This search covers 12 crystals that contain palladium, and the aim is a Young's modulus of 82.4 GPa within 4.0 GPa. Candidates are calculated one by one with LDA in the unnamed code.

Each candidate's formation energy, known from earlier calculations, appears in the following table.

```
candidate       structure  formation energy (eV/atom)
LiPd7               Fm-3m                      −0.169
ScPdSn       half-Heusler                      −0.880
Pd2As3P                P1                      −0.331
PdPtSi2            Pmc2_1                      −0.691
CoNiPd2Ge4             Pm                      −0.397
YPdSn        half-Heusler                      −0.919
CePdSn       half-Heusler                      −0.753
PdAsP                  Cc                      −0.381
InNiCuPd             Pmmm                      −0.232
Cu3Au4PdSn4          C2/m                      −0.177
Cr2Pd3Pt3            Fmmm                      −0.122
NiCuPdSb             Pmmm                      −0.141
```

Guiding the choice is a trend seen in earlier results for crystals that contain palladium, where a higher formation energy mostly goes with a higher Young's modulus.

1. First in line is CoNiPd2Ge4, whose Young's modulus is 168.8 GPa.
2. This is too high, so a crystal with a lower formation energy is next: ScPdSn, with −0.880 eV/atom. It gives 97.9 GPa.
3. The value lies above the target, so the search turns to a lower formation energy and takes YPdSn, at −0.919 eV/atom. This gives 82.2 GPa.

Thus the crystal being looked for is found after three runs.